The target is a change in volume per atom of 5.6 %, within 0.1 %. The candidates are 13 point defects in crystals that contain arsenic. One candidate at a time is calculated with PBE in GPAW 26.7.0. Earlier calculations give the distance to the site's neighbours of each candidate. The table lists these values.

```
candidate  crystal structure                                                             defect  mean distance to neighbours (Å)
PtAs               NiAs type                                                             25% Ge                             2.63
KMgAs                   Pmmn  Ag-doped, −3% biaxial strain in the (100) plane, cell of 24 atoms                             2.78
Ga4InAs5                 R3m                                         Sb-doped, cell of 30 atoms                             2.72
Ga3BAs4                P-43m                                          C-doped, cell of 32 atoms                             1.61
Al3InAs4               P-43m                                         Sn-doped, cell of 32 atoms                             2.66
AlGa5As6                P3m1                                         Ti-doped, cell of 36 atoms                             2.51
Al3SbAs2                P3m1                                         Sn-doped, cell of 24 atoms                             2.64
AlIn2As2P                 Cm                                                             25% Si                             2.55
ZrHfAs2                P-6m2                                                             25% Sb                             2.89
ZnGeAsP                  R3m                                         Al-doped, cell of 28 atoms                             2.43
Ga3BiAs2                  Cm                                                           12.5% Ge                             2.47
In4AsP3                 Amm2                                         Sb-doped, cell of 32 atoms                             2.77
GaInBiAs                Pmm2                                                             25% Sn                             2.85
```

This search draws on earlier results for point defects in crystals that contain arsenic. In those, the change in volume per atom was mostly larger when the distance to the site's neighbours was larger. The next candidate is chosen accordingly. For Sb-doped In4AsP3, the first candidate, the change in volume per atom is 1.4 %. The result falls short. Next comes ZrHfAs2 with 25% Sb, with a larger distance to the site's neighbours of 2.89 Å. The calculation gives 5.6 %. The result for ZrHfAs2 with 25% Sb is 5.6 %. This satisfies the target. In total, two runs were needed.